# Which of the crystals of space group Fm-3m has the wanted effective electron mass

Using r2SCAN in VASP, we calculate the effective electron mass of 11 crystals of space group Fm-3m one at a time until one lies within 0.02 mₑ of 0.37 mₑ.

The following table gives the band gap of the candidates, taken from earlier calculations.

```
candidate,band gap (eV)
NiWPb2O6,2.5
LaScAl2O6,2.1
Cs2AgSbI6,0.6
K3PCl6,3.2
Sr2CaMoO6,2.5
BaSrTi2O6,2.2
HfTiGe2O6,2.0
Cs2AgSbBr6,1.1
Cs2AgSbCl6,1.6
K2SeBr6,1.9
Cs2NaAlCl6,4.9
```

Earlier results for crystals of space group Fm-3m show that those with a larger band gap mostly have a larger effective electron mass. This guides the choice of the next candidate.

The first candidate is Cs2AgSbI6. Its effective electron mass comes out as 0.20 mₑ. We need a higher value and therefore a larger band gap. The next candidate, Cs2AgSbBr6 (1.1 eV), yields 0.28 mₑ. Drawing a straight line through the last two results gives a band gap of about 1.7 eV for the target. Next, then, is Cs2AgSbCl6 (1.6 eV), with 0.36 mₑ. With this result the target of 0.37 mₑ is met, and the search among the crystals is complete.